**The biaxial strain in the (001) plane at which CdHg2Te3 (Imm2) attains a given density**

To determine the biaxial strain in the (001) plane at which CdHg2Te3 (Imm2) attains a density of 7.319 g/cm³, within 0.010 g/cm³, a series of PBEsol calculations was carried out in VASP. Calculations are available only at -2.4, -1.2, 0, +1.2 and +2.4 %, so the search is confined to these settings.

At 0 %, the initial run yields 7.195 g/cm³.

It is known that stretching a crystal usually lowers its density. As the result so far was too low, the search continued with −2.4 %, yielding 7.312 g/cm³. This lies within the tolerance, and the search ended there.